The aim is to find which of 10 point defects in crystals that contain silicon has a maximum gap near the Fermi level of 2.031 eV to within 0.100 eV. Candidates are taken one at a time and calculated with r2SCAN in VASP 6.6.1.

From earlier calculations, the distance to the site's neighbours of each candidate is already known. The values are listed below.

| candidate | crystal structure | defect | mean distance to neighbours (Å) |
|---|---|---|---|
| SiO2 | P4_2/mnm | Ge-doped, cell of 24 atoms | 1.86 |
| Mg3ZnSi4N8 | P1 | 12.5% O | 1.72 |
| TiSiC2 | P3m1 | Al-doped, cell of 48 atoms | 2.03 |
| Si3Ge | Cm | 25% As | 2.42 |
| Si4SnC5 | P3m1 | 8.33% Ga | 2.04 |
| Ge2SiN4 | R3m | Ga-doped, cell of 28 atoms | 1.93 |
| Si3GeO8 | Cmmm | Bi-doped, cell of 48 atoms | 2.11 |
| SrSiO3 | cubic perovskite | Ga-doped, cell of 40 atoms | 1.97 |
| SiGe | P3m1 | Sb-doped, cell of 24 atoms | 2.60 |
| TiSi4C5 | R3m | P-doped, cell of 40 atoms | 1.84 |

In point defects in crystals that contain silicon, as earlier results show, the maximum gap near the Fermi level mostly decreases as the distance to the site's neighbours becomes larger. This served as our guide in the search.

The first candidate is Sb-doped SiGe, and its maximum gap near the Fermi level comes out as 0.685 eV. Since the value is too low, the next choice is Si3Ge with 25% As, with a smaller distance to the site's neighbours of 2.42 Å. Its result is 0.359 eV. Here the result for Si3Ge with 25% As went against the trend in distance to the site's neighbours, moving away from the target. We take this into account and continue. Since the value is too low, the next choice is Bi-doped Si3GeO8, with a smaller distance to the site's neighbours of 2.11 Å. Its result is 2.030 eV. This crystal is the one the search was after. Finding it took three runs in total.